A maximum atomic spin moment of 2.698 μB, within 0.070 μB, is the target for a search among 10 crystals that contain manganese. Each candidate is calculated in turn with r2SCAN in the unnamed plane-wave code. For each candidate, the volume per atom has been obtained in earlier calculations. The values are as follows.

```
candidate,structure,volume per atom (Å³)
MnZnF6,Fm-3m,13.7
MnB,I4_1/amd,8.4
MnPt,P4/mmm,14.8
MnFe3,Pmma,11.4
MnCoIrGe,F-43m,13.0
MnAu,CsCl type,16.6
MnZn,CsCl type,14.1
Mn3Cd2Re3Ge4,Cmmm,17.7
MnInCu4,P6_3mc,13.7
Mn2PdPt,Pmmm,14.8
```

A trend is known from earlier results for crystals that contain manganese: a larger volume per atom mostly goes with a larger maximum atomic spin moment. It is applied here to guide the choice.

The first candidate is MnInCu4, with a calculated maximum atomic spin moment of 4.310 μB. As the last value lies above the target, MnB, with a smaller volume per atom of 8.4 Å³, follows. It yields 2.326 μB. With the result too low, MnFe3 is calculated next, as its volume per atom of 11.4 Å³ is larger. The value obtained is 2.708 μB. This is the crystal that was looked for. The search is concluded after three runs.